Calculations with PBE, performed in VASP, are used to find the biaxial strain in the (0001) plane at which ScAlO3 (R32) has a minimum direct gap of 4.50 eV, allowing a deviation of 0.03 eV. Calculations are available only at the settings -2, -1, 0, +1 and +2 %.

At 0 %, the first calculation yields 4.44 eV. This is too low. A single run does not show which way the setting should move, so a second run is made at +2 %. It gives 3.99 eV. The change went the wrong way. A calculation on the other side, at −1 %, yields 4.51 eV. Since this value is within the tolerance of the target value, no further runs are needed. If the results are interpolated, the setting that gives exactly 4.50 eV is about −0.86 %.

Each run mentioned above appears in the table below, listed in the order of its calculation.

```
strain (%)  minimum direct gap (eV)
0                              4.44
2                              3.99
−1                             4.51
```